This search aimed to find, among 9 crystals of space group Pm-3m that contain antimony, one whose mean nearest-neighbour distance came within 0.01 Å of 2.85 Å. Each candidate was calculated in turn with PBEsol using VASP.

The following table lists the known mean atomic mass of each candidate.

| candidate | mean atomic mass (u) |
|---|---|
| La4Sb3P | 119.0 |
| YSc3Sb4 | 88.9 |
| Sn4SbAs3 | 102.7 |
| Sr3SbCl3 | 70.1 |
| Y4Sb3P | 94.0 |
| Mg3SbH3 | 28.2 |
| Ba3SbAs | 121.7 |
| Sc4Sb3P | 72.0 |
| Li12Bi3Sb | 52.0 |

In selecting candidates, I relied on the trend found earlier for crystals of space group Pm-3m that contain antimony: those with a higher mean atomic mass mostly showed a larger mean nearest-neighbour distance.

First, Ba3SbAs was calculated, with a result of 3.31 Å. The result was too high. A candidate with a lower mean atomic mass was therefore chosen, Sr3SbCl3 at 70.1 u, and it gave 3.11 Å. This was too high, so a crystal with a lower mean atomic mass was tried next: Mg3SbH3, with a mean atomic mass of 28.2 u. It gave 2.60 Å. The last two results, joined by a straight line, pointed to a mean atomic mass of about 48.7 u. The nearest remaining candidate, Li12Bi3Sb with 52.0 u, gave 2.85 Å. This crystal met the target within the tolerance, which concluded the search after four runs.